The question is which thickness of a film with (100) faces brings the surface energy of Si3C (Fmm2) to 1.11 J/m² within 0.01 J/m². I calculate this with PBE in GPAW 26.7.0. I can give results for 5.1, 6.8, 8.5 and 10.2 Å only, since these are the settings at which runs are possible.

My first run is at 8.5 Å and yields 1.16 J/m². As the value is too high and one run leaves the direction open, my second run is at 10.2 Å, with 1.11 J/m². That is close enough to the target of 1.11 J/m², and the search ends here.